Finding a crystal with a set volume per atom among crystals of three elements

This section searches 13 crystals of three elements for a volume per atom of 8.4 Å³, within 0.7 Å³. Each candidate is calculated in turn with PBEsol in VASP 6.6.1. The following table gives the mean atomic mass of each candidate, known beforehand.

```
candidate  structure  mean atomic mass (u)
InCuO2         I-42d                    53
Al5GaSb6       P-4m2                    78
Hf2Ta3N5        R-3m                    97
BaAgF6          R-3m                    45
Hg2TeSe       P4/mmm                   152
Mo2AsC          Pmm2                    70
Hg2SeS        P4/nmm                   128
Li3LaMn2      P6/mmm                    45
CrPtTe4        P-3m1                   126
MnBO3           R-3c                    23
NbGaO4        Pmc2_1                    38
ZrNb3O8        I-42m                    41
La3PbC         Pm-3m                   127
```

For crystals of three elements, earlier results link mean atomic mass and volume per atom. A higher value of one mostly comes with a higher value of the other. The choice of candidates follows this.

Candidate 1 is NbGaO4, with a volume per atom of 16.0 Å³.

The value is above the target. The next candidate should have a lower mean atomic mass. MnBO3 has 23 u, and it gives 8.9 Å³.

This value is close enough to the target. No further crystal is checked.